**Target strain normal to the plane of Ba2LaNbO6 (C2/m): search over biaxial strain in the (010) plane**

The biaxial strain in the (010) plane at which the strain normal to the plane of Ba2LaNbO6 (C2/m) comes to -1.286 %, within 0.100 %, is sought. Calculations were performed with PET-OMat-S in UPET. No settings other than -1.5, -0.75, +0.75 and +1.5 % were considered in the calculations.

First, a run at +0.75 % is performed, giving -0.655 %. The next run used +1.5 %, which gave -1.286 %. This setting was chosen on the side indicated by physics, since a crystal that is stretched in a plane usually gets thinner across it and the preceding value was too high. The deviation from the target is within the tolerance. The search was therefore closed.